The lattice parameter c of AlGa2InSb4 (Cm) depends on the share of Sb replaced by As. The setting at which it reaches 7.2798 Å, within 0.0300 Å, is located here by calculations with LDA in GPAW 26.7.0. The available settings are restricted to 0, 25, 50, 75 and 100 %, and no intermediate values can be computed.

The search begins at 100 %, where the value obtained is 7.0229 Å. The search began at a setting at the edge of the range, where the value proved too low. This leaves settings on a single side, of which 75 % comes next. Its result is 7.1480 Å. On a linear estimate from the preceding two runs, the target should be met near 49 %. The next run is at 50 %, the nearest setting available, and gives 7.2716 Å. The deviation from the target is within the tolerance, and the search ends here.